Using SevenNet-l3i5 in SevenNet 0.13.0, the strain along [0001] under uniaxial stress was adjusted from run to run to bring the transverse strain of InAlN2 (P3m1) to −0.226 %, within 0.020 %. The available settings are limited to -1, -0.5, +0.5 and +1 %.

At +0.5 %, the starting point, the result is −0.115 %. The value so far is too high. Since a crystal that is stretched in one direction usually shrinks across it, the next run used +1 %, which gave −0.226 %. This is within the tolerance of the target, so the search ends here.